### How I found the pressure for a chosen mean nearest-neighbour distance in Ba3ZrTi2O9 (Pmm2)

At what pressure does Ba3ZrTi2O9 (Pmm2) reach a mean nearest-neighbour distance of 2.119 Å, within 0.001 Å? I worked it out with r2SCAN calculations in VASP. Keep in mind that I can only compute at 0, 1.5, 3 and 6 GPa.

First I tried 0 GPa. That gives 2.124 Å. The result so far is too high, and pressure usually brings the atoms closer together. That points to 1.5 GPa, and the run there gave 2.122 Å. A linear estimate from the last two runs gives roughly 3.7 GPa, so the next run was at 3 GPa, the closest I can do, with 2.119 Å. That meets the target: at 3 GPa I get 2.119 Å, after three runs in total.